Identifying a crystal with the required shear modulus among crystals of space group P4/mmm

This section describes a search among 13 crystals of space group P4/mmm for one whose shear modulus equals 157.16 GPa, within 5.00 GPa. Each candidate is calculated individually with PET-OMAD-S in UPET 0.3.1. The volume per atom of each candidate is known from earlier calculations and is listed below.

```
candidate	volume per atom (Å³)
ZrSF2	21.0
MgZn2Cu	14.4
TaCo2Ir	12.7
Sr2TeSe	33.1
Al2RhRu	13.1
WS2O	20.6
LiAgCl2	19.1
CsRbI2	52.4
Y2AsP	22.9
NbCo2Rh	12.5
NaSc2CuTe4	24.7
Cs2AuPCl6	26.5
Y6AlPbC2	22.8
```

The selection of candidates is guided by earlier results for crystals of space group P4/mmm, in which a larger volume per atom mostly goes with a lower shear modulus. The first candidate is Sr2TeSe, whose shear modulus comes out as 22.92 GPa. As the result is too low, a candidate with a smaller volume per atom is taken next. For TaCo2Ir (12.7 Å³), the calculation gives 159.43 GPa. The calculation for TaCo2Ir yields 159.43 GPa, which is within the tolerance. This concludes the search after two runs.